# Which biaxial strain in the (001) plane gives HfTi3O8 (Cm) the desired strain normal to the plane

We ask at which biaxial strain in the (001) plane the strain normal to the plane of HfTi3O8 (Cm) reaches 0.980 %, within 0.200 %. PET-OMat-S calculations in UPET 0.3.1 answer this. Calculations are available only at -2, -1, +1 and +2 %.

A first run at +2 % yields −1.809 %. Because a crystal that is stretched in a plane usually gets thinner across it, a result that is too low points to +1 %. That setting gives −0.948 %.

A linear estimate from the last two runs gives about −1.2 %. We run at −1 %, the closest setting, and obtain 1.115 %. The target is reached within the tolerance. In total, three runs were made.